## Finding the pressure at which CdSe (wurtzite) reaches a target density

At what pressure is the density of CdSe (wurtzite) 5.7 g/cm³, to within 0.1 g/cm³? We find out with r2SCAN calculations in GPAW. Runs are possible only at 0, 2, 4, 6 and 8 GPa.

We start at 8 GPa and get 6.2 g/cm³.

The current result is too high. It is known that pressure raises the density. This points to 4 GPa, which gives 5.9 g/cm³.

The linear estimate from the last two runs is about 1.3 GPa. We run at 2 GPa, the closest available setting, and get 5.7 g/cm³.

This meets the target of 5.7 g/cm³ within the tolerance, and the search stops.